In this example, the question is at which pressure the minimum direct gap of Sr2ZrSnO6 (P4/mmm) reaches 4.065 eV, within 0.040 eV. To answer it, we run calculations with LAK in VASP 6.6.1. These calculations start from structures that had already been relaxed with PBE. Keep in mind that runs can only be done at the following settings: 0, 3, 6 and 9 GPa.

Our first try is at 0 GPa, and it gives 3.756 eV. With the first run at the end of the range and its value too low, the settings on one side are all that is left. The run with 3 GPa gives 3.981 eV.

The direction was right, yet the step was too small. Going on to 6 GPa gives 4.189 eV. No setting gives a result within the tolerance. The two neighbours 3 GPa and 6 GPa have results on either side of the target of 4.065 eV, and 3 GPa is the closer of them with 3.981 eV. A straight line between the two results would meet the target at about 4.2 GPa.